Among 9 crystals of space group R3m that contain tellurium I want to find one with an isotopically pure lattice thermal conductivity at 300 K of 1.82 W/(m K), within 0.30 W/(m K). The isotopically pure lattice thermal conductivity at 300 K is computed with PBEsol in the unnamed code for one candidate after another. For every candidate the mean atomic mass is known in advance, as the following table shows.

| candidate | mean atomic mass (u) |
|---|---|
| CuGeAsTe | 84.67 |
| Zn5TeSeS3 | 62.97 |
| Cd2TeS | 96.12 |
| Zn2CdHgTe4 | 119.27 |
| Cd4HgTe3Se2 | 119.10 |
| Mg2Cd3Te5 | 102.38 |
| Cd5TeSeS3 | 86.48 |
| Cd5Te2Se3 | 105.42 |
| MgPb3Te2Se2 | 132.38 |

I rely on a pattern seen earlier for crystals of space group R3m that contain tellurium: those with a higher mean atomic mass mostly show a lower isotopically pure lattice thermal conductivity at 300 K. Starting with Cd5TeSeS3, I get 3.46 W/(m K). Too high, then. I move to Cd2TeS, whose mean atomic mass is higher at 96.12 u, and get 4.69 W/(m K). Contrary to what the rule of thumb suggests, Cd2TeS is further from the target than before. The mean atomic mass alone does not settle the matter, so I go on. Since the value lies above the target, I choose a crystal with a higher mean atomic mass. This is Cd4HgTe3Se2 (119.10 u), which gives 1.94 W/(m K). This is close enough to the target of 1.82 W/(m K), so I stop here with this crystal after three runs.